## Finding a wanted electron affinity among single layers

In this section I look among 16 single layers for one whose electron affinity is 5.40 eV, to within 0.08 eV. Each candidate was calculated in turn with LDA, using CP2K 2026.2. The crystal structures used here had previously been relaxed with PBE+D3(BJ).

The following table summarises the band gap of each candidate, taken from calculations carried out earlier.

| candidate | band gap (eV) |
|---|---|
| GaSe | 1.87 |
| Bi4Sb2Te9 | 0.79 |
| Bi3SbTe6 | 0.86 |
| CrI3 | 1.09 |
| PbI2 | 2.43 |
| Sc2Sb2Te3S3 | 0.87 |
| SiSn3S8 | 1.06 |
| ZrSe2 | 0.31 |
| GaS | 2.18 |
| Bi2Sb2Te3S3 | 0.64 |
| As2S3 | 2.04 |
| MoS2 | 1.81 |
| ZrSn2S6 | 0.76 |
| P | 0.68 |
| CuSiO3 | 0.79 |
| Ga3SeS2 | 1.97 |

For single layers, previous results indicate that the electron affinity is mostly smaller when the band gap is larger. This tells me which candidate to take next.

The first candidate is Bi2Sb2Te3S3, with an electron affinity of 4.78 eV. As the value is too low, I went on to ZrSe2, whose band gap of 0.31 eV is smaller. The calculation gives 5.40 eV. With this, I have found the crystal sought. The search took two runs.